Here we look for a crystal with an effective electron mass of 0.62 mₑ, within 0.02 mₑ, among 10 crystals of four elements. One candidate at a time is calculated with r2SCAN using the unnamed plane-wave code.

Earlier calculations give the band gap of each candidate, listed in the table below.

\begin{tabular}{lr}
\hline
candidate & band gap (eV) \\
\hline
Ba2LaSbO6 (C2/m) & 4.79 \\
YSc5In2N8 (R3m) & 1.01 \\
Zr2HfSiO8 (Pm) & 3.38 \\
MgZn2CdS4 (P3m1) & 2.19 \\
Y2ScAg3O6 (C2/m) & 2.74 \\
AlGaCu2O4 (P2/c) & 1.79 \\
Ca2PH3O6 (P-62m) & 2.06 \\
Zn3Si2GeP6 (C2) & 0.89 \\
K2La2Si3O10 (I4/mmm) & 3.32 \\
MgIn4HgS8 (F-43m) & 1.38 \\
\hline
\end{tabular}

For crystals of four elements, earlier results show a common pattern: when the band gap is larger, the effective electron mass is mostly larger as well. Let's use that to pick candidates.

1. As a first try, K2La2Si3O10 gives 0.47 mₑ.
2. This is too low, so a crystal with a larger band gap is taken next: Ba2LaSbO6, with 4.79 eV. It gives 0.62 mₑ.

This is the crystal we were looking for, so the search is finished.